Problem: at which share of Ni replaced by Co does the density of Ni3Pt (Cmmm) reach 12.993 g/cm³, within 0.020 g/cm³? Calculations with EAM in LAMMPS answer this. The setting must be one of 0, 16.7, 50, 83.3 and 100 %, as no other runs are possible.

Run one is made at 50 % and gives 13.196 g/cm³.
One run cannot tell which way lowers the value, so the next is at 16.7 %. It gives 13.355 g/cm³.
Drawing a straight line through the last two results puts the target at about 93 %, so 100 % is run next and gives 12.992 g/cm³.
That result is close enough to the target of 12.993 g/cm³, and the search stops after three runs.